# Tuning the volume per atom of TaSi4Ge2C3 (P3m1) through the pressure

I wanted to find the pressure at which TaSi4Ge2C3 (P3m1) has a volume per atom of 14.66 Å³ (tolerance 0.02 Å³), so I ran the unnamed code with rVV10 at several settings. The settings available to me are 0, 0.5, 1 and 2 GPa, and nothing in between.

My first run, at 1 GPa, gave 14.55 Å³.

The last result was too low, and since pressure lowers the volume per atom, 0 GPa was the sensible next setting. That run gave 14.71 Å³.

A straight line through the last two runs reaches the target at about 0.31 GPa. The nearest setting I could use was 0.5 GPa, and it gave 14.63 Å³.

I ended without a setting that works. 0 GPa and 0.5 GPa are adjacent settings whose results bracket 14.66 Å³, yet both miss the tolerance. 0.5 GPa comes closest at 14.63 Å³, and interpolating linearly puts the target near 0.31 GPa.